The task is to find the biaxial strain in the (0001) plane that gives YAlN2 (P3m1) an in-plane stress of 2.18 GPa. The result may differ from the target by 0.30 GPa. Each run uses PBEsol in Quantum ESPRESSO. The only settings that can be computed are -2, -1, +1 and +2 %.

The first run is at +2 %. It gives 3.04 GPa.

The current value is too high. From physics, more stretching needs more tensile stress. The search therefore moves to +1 %. This run gives 1.60 GPa. The search ends without a match. The target 2.18 GPa falls between the results of the neighbouring settings +1 % and +2 %. Neither lies within the tolerance. The best of the two is +1 %, at 1.60 GPa. Interpolating linearly, the target would be reached near +1.4 %.